Which strain along [001] under uniaxial stress puts the minimum direct gap of Sr2ZrO4 (I4/mmm) where I want it

Question for this entry: at which strain along [001] under uniaxial stress does the minimum direct gap of Sr2ZrO4 (I4/mmm) come to 5.26 eV (within 0.01 eV)? I answer it with HSE06@PBE runs in GPAW. The crystal structures had been relaxed with PBEsol before these calculations. My runs have to be done at one of -2.4, -1.6, -0.8 and 0 %.

I started at 0 % and got 5.29 eV. My starting point was already at the end of the range, and the result there was too high. That leaves only one direction to go, so the next run was −1.6 %, which gave 5.19 eV.

By a straight line through the last two results, the target lies at about −0.48 %. I ran the nearest setting, −0.8 %, and got 5.24 eV. I found no setting that works. Between the adjacent settings −0.8 % and 0 % the result passes through 5.26 eV, but neither run is within tolerance. The nearer one is −0.8 % at 5.24 eV. Drawing a straight line between the two results, I would expect the target at roughly −0.48 %.